We look for a crystal with a volume per atom of 25.544 Å³, allowing 0.600 Å³. There are 14 candidates, all crystals that contain indium. The calculations use PET-MAD-S 1.6 in UPET, one candidate at a time.

Known values of the mean atomic mass for all candidates:

<table>
<tr><th>candidate</th><th>structure</th><th>mean atomic mass (u)</th></tr>
<tr><td>Ba2InSbO6</td><td>P4/mmm</td><td>60.72</td></tr>
<tr><td>GaInN2</td><td>P4/nmm</td><td>53.14</td></tr>
<tr><td>In2SbN</td><td>Cm</td><td>91.35</td></tr>
<tr><td>In2CdS4</td><td>Ama2</td><td>67.18</td></tr>
<tr><td>Ti6AlInC2</td><td>Fm-3m</td><td>45.30</td></tr>
<tr><td>Ga2In2AsP3</td><td>Amm2</td><td>67.12</td></tr>
<tr><td>Ti3InN4</td><td>Pm-3m</td><td>39.31</td></tr>
<tr><td>Al2InBAs4</td><td>Pm</td><td>59.91</td></tr>
<tr><td>GaInSb2</td><td>R-3m</td><td>107.02</td></tr>
<tr><td>In4As3P</td><td>P-4m2</td><td>89.38</td></tr>
<tr><td>InCuAu2</td><td>P3m1</td><td>143.08</td></tr>
<tr><td>Sr2VInO6</td><td>P4/mmm</td><td>43.70</td></tr>
<tr><td>In5As3N2</td><td>C2</td><td>82.69</td></tr>
<tr><td>La2InNi2</td><td>P4/mbm</td><td>102.01</td></tr>
</table>

Earlier results for crystals that contain indium show that a higher mean atomic mass mostly goes with a larger volume per atom. We use this to choose.

Ti3InN4 is calculated first. Its volume per atom is 10.361 Å³. The result is below the target. We pick a crystal with a higher mean atomic mass. This is La2InNi2, at 102.01 u. It gives 22.900 Å³. Draw a straight line through the last two results. It meets the target at a mean atomic mass of about 115.23 u. So we try GaInSb2, whose mean atomic mass is 107.02 u. It gives 25.779 Å³. The result meets 25.544 Å³. This is the crystal we sought, found after three runs.